Searching among crystals that contain chlorine for a wanted effective electron mass

The task is to find, among 10 crystals that contain chlorine, a crystal with an effective electron mass of 0.483 mₑ, give or take 0.020 mₑ. Calculations with PBE, carried out in GPAW 26.7.0, are made for one candidate after another.

Earlier calculations give the band gap of each candidate, and these values are listed in the table below.

| candidate | band gap (eV) |
|---|---|
| Rb2ClF (Pma2) | 4.70 |
| Cs3Na2Cl5 (P4/mmm) | 4.35 |
| GaAgAsCl (I2_12_12_1) | 0.40 |
| Mg2AsCl (P3m1) | 1.28 |
| Cs4Br3Cl (Cmmm) | 4.34 |
| CsSnICl2 (P4/mmm) | 0.50 |
| K4Br3Cl (Cmmm) | 3.99 |
| Cs2SnICl5 (I4mm) | 1.68 |
| LiGaAsCl (I2_12_12_1) | 1.21 |
| Ag3BrCl2 (P-6m2) | 0.71 |

Since earlier results for crystals that contain chlorine show that a larger band gap mostly goes with a larger effective electron mass, the band gap of each candidate serves as a guide in choosing which one to try.

We start with Mg2AsCl, for which the calculation gives 0.189 mₑ. The result falls short of the target. We therefore choose Cs3Na2Cl5, with its larger band gap of 4.35 eV, and the calculation gives 0.435 mₑ. That result is too low, so a crystal with a larger band gap comes next: Rb2ClF, whose band gap is 4.70 eV. It gives 0.495 mₑ. This is within the tolerance around the target of 0.483 mₑ, so the crystal sought has been found.